The task was to find, among 16 crystals that contain indium, one whose effective electron mass was 0.111 mₑ within 0.020 mₑ. Candidates were calculated one at a time with LDA in SIESTA 5.4.2. All structures had first been relaxed with PBEsol. Values of band gap for all candidates were already available from earlier calculations:

```
candidate      structure  band gap (eV)
Ca2YInSe5         Cmc2_1            1.3
Ba3In2O6          I4/mmm            0.9
ScIn3Cu4O8          P2/m            0.7
YInPb2Se5         Cmc2_1            1.2
InB3N4             P-43m            3.4
AlInO3               R3c            2.4
Ga5In2N7           I-4m2            0.9
Al2In2SbAsP2          Pm            0.4
In2BN3            P6_3mc            0.6
YSc2InN4           I-4m2            0.6
Sc2AlInN4           R-3m            1.3
Al2InSbAs2         I-4m2            0.6
Ga6In6SbAs2P9         Pm            0.3
Sc2Al2InN5          Immm            1.3
Al3InSb4           P-4m2            0.9
Sc2InN3            P-3m1            0.9
```

Among crystals that contain indium, earlier results had shown that the effective electron mass was mostly larger where the band gap was larger. We used this to pick candidates.

1. The search began with Sc2AlInN4, at 0.504 mₑ.
2. To bring the value down, we picked Ga6In6SbAs2P9, with a smaller band gap of 0.3 eV, and obtained 0.045 mₑ.
3. A straight line through the last two results put the target at a band gap of about 0.4 eV. Of those left, Al2In2SbAsP2 came nearest, at 0.4 eV, and gave 0.082 mₑ.
4. To bring the value up, we picked In2BN3, with a larger band gap of 0.6 eV, and obtained 0.108 mₑ.

That matched the target of 0.111 mₑ, so the search stopped after four runs.